The question addressed here is at which biaxial strain in the (0001) plane the band gap of RbBe2BO3F2 (R32) comes to 6.140 eV within 0.020 eV. Calculations with PW91 in GPAW provide the answer. A relaxation with PBEsol preceded these calculations and supplied the crystal structures. Calculations are available only at the settings -3.6, -2.4, -1.2 and 0 %.

The search begins at 0 %, where the result is 6.235 eV. The value from the first run, made at the end of the available range, is too high. The search accordingly moves to the settings that remain on one side, beginning with -1.2 %, which gives 6.181 eV.

A straight line through the last two runs reaches the target at about -2.1 %. The nearest available setting is -2.4 %, which gives 6.088 eV. The search ends without a setting that satisfies the tolerance. The results for -2.4 % and -1.2 %, adjacent among the available settings, bracket the target of 6.140 eV without falling within the tolerance of it. The closest result is 6.181 eV, obtained with -1.2 %. A straight line between the two results meets the target near -1.7 %.